# Locating the biaxial strain in the (001) plane at which TaNb3S8 (P2/m) attains a given in-plane stress

Calculations with PBEsol in Quantum ESPRESSO are used to locate the biaxial strain in the (001) plane at which the in-plane stress of TaNb3S8 (P2/m) reaches −1.2 GPa to within 0.3 GPa. Runs are limited to -1.5, -0.75, +0.75 and +1.5 %, and no intermediate settings are available.

A first calculation is made at −1.5 % and gives −2.7 GPa.

So far the value is too low. It is known that more stretching needs more tensile stress. The search therefore moves to −0.75 %, which gives −1.3 GPa.

The target value is thus reached within the tolerance, and the search ends at this point.